We seek the strain along [100] under uniaxial stress at which Si3Ge3N8 (Imm2) has a minimum direct gap of 2.383 eV. A deviation of 0.010 eV is accepted. The minimum direct gap is calculated with PBE, using GPAW. Runs are possible at -4.5, -3, -1.5 and 0 %, and at no other setting.

At 0 %, the starting point, the value is 2.104 eV. The value from the first run is too low. That run used the outermost setting, so nothing lies further in that direction. We therefore turn to −1.5 %, and obtain 2.184 eV. On a linear estimate, the target lies at about −5.2 %. The nearest setting we can use is −4.5 %. There the value is 2.390 eV. That value falls within the tolerance, and the search stops here.